Target: a minimum direct gap of 5.688 eV for AlGaO3 (R32), within 0.020 eV, set by biaxial strain in the (0001) plane. Runs use HSE06@PBE in GPAW. Structures had been relaxed with PBEsol before these calculations. Settings other than 0, +0.5, +1 and +1.5 % are not available.

Starting at 0 % gives 5.968 eV. Since the first run, at an extreme setting, came out too high, only the settings on one side remain. Setting +0.5 % follows and gives 5.848 eV. A linear estimate from the last two runs puts the target near +1.17 %. The closest setting available is +1 %, which gives 5.699 eV. The target 5.688 eV is met within the tolerance, which ends the search after three runs.